Strain along [0001] under uniaxial stress required for a target elastic constant C11 in BP (wurtzite)

This section determines the strain along [0001] under uniaxial stress for which BP (wurtzite) has an elastic constant C11 of 404.70 GPa, with a tolerance of 0.60 GPa. The calculations were done with Quantum ESPRESSO at the PBEsol level. Settings other than 0, +1, +2 and +3 % cannot be run.

A first calculation at 0 % yields 412.67 GPa.

Run 1 was made at an extreme setting. Its result exceeds the target, which leaves the settings on one side as the only candidates. +2 % follows and yields 404.81 GPa.

This is within the tolerance, and the search ends.